## On the strain along [010] under uniaxial stress required for a target uniaxial stress in Co3NiSi8 (Cmmm)

This section determines the strain along [010] under uniaxial stress at which the uniaxial stress of Co3NiSi8 (Cmmm) reaches -2.240 GPa, within 0.200 GPa. The answer is obtained from MACE-MPA-0 calculations in MACE 0.3.16. The available runs are restricted to the settings -2, -1, +1 and +2 %.

At +1 %, the first run yields 1.059 GPa. As the current value is too high and more stretching needs more tensile stress, the search moves to -1 %. The result there is -1.108 GPa.

The last two results, joined by a straight line, reach the target at roughly -2.0 %. At -2 %, the nearest available setting, the result is -2.301 GPa. This meets the target within the tolerance, and the search is concluded.